**Crystals that contain gallium screened for a target maximum zone-centre phonon frequency without LO shift**

Among 12 crystals that contain gallium, which one has a maximum zone-centre phonon frequency without LO shift of 645.14 cm⁻¹, within 20.00 cm⁻¹? To answer this, we calculate the maximum zone-centre phonon frequency without LO shift with CHGNet 0.3.0 in the chgnet package, one candidate after another.

Earlier calculations give the volume per atom for every candidate. The following table lists them.

```
candidate,volume per atom (Å³)
GaInSbAs (P3m1),29.823
AgGaS2 (I-42d),22.047
GaAlN2 (R3m),11.157
GaAl3N4 (P-4m2),10.886
Ga3SbAs2 (I-4m2),25.691
LaGa2 (P6/mmm),23.758
GaAlAs2 (R3m),23.635
InGaZnO4 (R3m),12.172
ScAl2GaO6 (R3),9.818
Ga4BiAs3 (Pmm2),25.863
ScZnGaO4 (R3m),11.678
CsGaRu2O6 (P4/mmm),13.457
```

Earlier results suggest a rule that holds for crystals that contain gallium. Where the volume per atom is larger, the maximum zone-centre phonon frequency without LO shift is mostly lower. We follow this rule in choosing candidates.

The starting candidate is AgGaS2. The value obtained is 271.68 cm⁻¹. The result lies below the target. We therefore turn to a crystal with a smaller volume per atom: GaAl3N4, at 10.886 Å³. Its value is 728.96 cm⁻¹. Drawing a straight line through the last two points, we expect the target at a volume per atom of roughly 12.932 Å³. We take CsGaRu2O6 (13.457 Å³), the nearest remaining. The result is 614.82 cm⁻¹. A straight line through the two latest results suggests a volume per atom of about 12.774 Å³. Since InGaZnO4 lies nearest, at 12.172 Å³, it is calculated next. The value is 568.69 cm⁻¹. The result for InGaZnO4 moved away from the target, against the rule of thumb. The volume per atom is not all that counts. The search continues. Since the result falls short, the next pick has a smaller volume per atom: GaAlN2 at 11.157 Å³, yielding 645.09 cm⁻¹. With this result the target is met. The search ends here.